Among 13 crystals of space group Cmc2_1, I looked for one with a transverse speed of sound of 2.941 km/s within 0.070 km/s, calculating the transverse speed of sound with MACE-MPA-0 in MACE for one candidate at a time.

Earlier calculations provide the mean nearest-neighbour distance for each of the candidates. These values are collected in the table below.

```
candidate    mean nearest-neighbour distance (Å)
Ba2MgAs2                                    2.96
Li2SnO3                                     1.96
SiSn2C3                                     2.00
La2ZrTiO7                                   2.05
MgZnCd2O4                                   2.05
LaTaTe4                                     2.83
Sc2HfO5                                     2.05
Mg3Se2S                                     2.52
Al2GaN3                                     1.91
Ga4CO4                                      1.90
Ba2CaAs2                                    3.08
Ge2N2O                                      1.80
MgZnCdTeSe2                                 2.60
```

Among crystals of space group Cmc2_1, a larger mean nearest-neighbour distance has in earlier calculations mostly gone together with a lower transverse speed of sound, and I relied on this to choose the next candidate. The search opened with MgZnCd2O4, which yielded 2.271 km/s. Since the result is below the target, the next candidate was Ge2N2O, with a smaller mean nearest-neighbour distance of 1.80 Å. This gave 3.373 km/s. A linear estimate from the last two results places the target near a mean nearest-neighbour distance of 1.90 Å. The nearest remaining candidate is Ga4CO4, with 1.90 Å, which gave 2.943 km/s. The crystal thus meets the criterion, and the search was complete after three runs.